**Determination of the strain along [100] under uniaxial stress at which ZrIn2F6 (C2/m) reaches a specified minimum direct gap**

The following runs, performed with SCAN+rVV10 in VASP, seek the strain along [100] under uniaxial stress that brings the minimum direct gap of ZrIn2F6 (C2/m) to 3.379 eV, with a tolerance of 0.005 eV. Relaxation of the crystal structures had been carried out beforehand with r2SCAN. Calculations are available only at the following settings: -2, -1, 0, +1 and +2 %.

The first run, at 0 %, gives 3.363 eV.

The result lies below the target. To establish the direction of the trend, a second run is performed at +2 %, with the result 3.403 eV.

A linear estimate based on the last two results places the target near +0.8 %. The closest setting that can be used is +1 %, and it yields 3.388 eV.

Between the neighbouring settings 0 % and +1 % the result passes the target of 3.379 eV, but neither setting comes within the tolerance. The setting +1 % gives the closest value, 3.388 eV. Interpolating linearly, the target would be reached at roughly +0.6 %.